### Defect formation energy among arsenic vacancies

Among 13 arsenic vacancies, one with a defect formation energy of 3.822 eV, within 0.100 eV, was sought. Candidates were calculated one after another with PBEsol, using VASP 6.6.1.

Values of maximum shift of a host atom from earlier calculations were available for all candidates and are given below.

| candidate | crystal structure | defect | max. shift of a host atom (Å) |
|---|---|---|---|
| Al4SbAs2P | I-4 | As vacancy (site 2 of 2), cell of 31 atoms | 0.302 |
| Ga3InAsP3 | P3m1 | As vacancy, cell of 31 atoms | 0.223 |
| TiCoAs | half-Heusler | As vacancy, cell of 23 atoms | 0.046 |
| Al3InAsN3 | P3m1 | As vacancy, +3% biaxial strain in the (0001) plane, cell of 31 atoms | 0.477 |
| Ga2InAs2N | P3m1 | As vacancy (next to 4 Ga), cell of 23 atoms | 0.669 |
| CsAsSe2 | P2_1/c | As vacancy (site 1 of 2), cell of 31 atoms | 2.233 |
| AlGa2As3 | P-4m2 | As vacancy (site 3 of 3), cell of 23 atoms | 1.009 |
| Sr2AsF | P4/mmm | As vacancy, −3% biaxial strain in the (001) plane, cell of 31 atoms | 0.072 |
| GaInBAs3 | P3m1 | As vacancy (next to 3 B and 1 In), cell of 23 atoms | 1.135 |
| In5Sb2As3 | R3m | As vacancy (site 3 of 3), cell of 29 atoms | 1.140 |
| Al3In2SbAs4 | R3m | As vacancy (site 3 of 4), cell of 29 atoms | 0.422 |
| Al2AsP | Cm | As vacancy, −3.6% biaxial strain in the (11-20) plane, cell of 35 atoms | 0.545 |
| TiAs | P6_3/mmc | As vacancy (site 1 of 2), cell of 31 atoms | 0.068 |

In earlier results for arsenic vacancies, those with a larger maximum shift of a host atom tended to have a lower defect formation energy. Candidates were chosen with this in mind. First, the As vacancy in CsAsSe2 was taken, giving a defect formation energy of 1.165 eV. Too low. The search moved to a smaller maximum shift of a host atom and chose the As vacancy in AlGa2As3, at 1.009 Å, which gave 2.822 eV. From the last two results, a straight line gave a maximum shift of a host atom of about 0.270 Å for the target. The As vacancy in Al4SbAs2P, at 0.302 Å, was the nearest remaining crystal and gave 3.615 eV. A linear estimate from the last two results placed the target near a maximum shift of a host atom of 0.117 Å. The closest candidate left was the As vacancy in Sr2AsF, with 0.072 Å, which gave 3.753 eV. This was the crystal sought, and the search ended after four runs.